Determination of the pressure that gives TiMnO3 (R3c) the required change in volume per atom

At which pressure does TiMnO3 (R3c) attain a change in volume per atom of −1.55 %, within a tolerance of 0.20 %? Calculations with PET-OMat-S in UPET 0.3.1 are used to answer this. Runs can be carried out at 2.5, 5, 7.5 and 10 GPa only.

An initial calculation at 5 GPa yields −3.16 %.
The value falls short of the target, but one run alone does not indicate the direction of change. A second calculation at 10 GPa gives −5.77 %.
From the last two points, a linear estimate puts the target at roughly 1.9 GPa. Using 2.5 GPa, the nearest available setting, the calculation gives −1.65 %.
This result is within the tolerance, and the search ends after three runs.

The table below lists each of the runs described above in the sequence in which they were carried out.

| pressure (GPa) | change in volume (%) |
|---|---|
| 5 | −3.16 |
| 10 | −5.77 |
| 2.5 | −1.65 |